At which share of N replaced by As does the lattice parameter a of BN (zinc blende) reach 4.0948 Å, within 0.0600 Å? This section answers the question with r2SCAN+rVV10 calculations in the unnamed plane-wave code. The set of allowed settings is limited to 0, 25, 50, 75 and 100 %.

As a starting point, we take 75 %. The result is 4.5076 Å.

That is too high. To find out which way to move, a second run at 100 % is needed. It gives 4.7745 Å.

Following a straight line through the last two points, the target should lie near 36 %. So the next run is at 25 %, the closest setting, and gives 3.9490 Å.

The target lies between the results at 25 % and 75 %, so the next run is at 50 %, between the two. It gives 4.2355 Å.

No available setting meets the tolerance. The neighbouring settings 25 % and 50 % give results on either side of 4.0948 Å, and of these 50 % comes closest with 4.2355 Å. Interpolating linearly between them, the target would be reached at about 38 %.